This example shows how to search for the pressure that brings the lattice parameter c of In3Sb2As (Imm2) to 6.32 Å, within 0.01 Å. Each run is a PBEsol calculation in VASP. We are limited to a fixed set of settings here, namely 0, 1, 2 and 4 GPa, so no other values can be chosen.

A first run at 0 GPa returns 6.36 Å. So far the value is too high. Since pressure usually shortens the lattice parameters, the next setting to try is 2 GPa, which gives 6.28 Å. A straight line through the last two runs reaches the target at about 1.0 GPa. The nearest setting available is 1 GPa, which gives 6.32 Å. That falls within the tolerance, and the search is complete.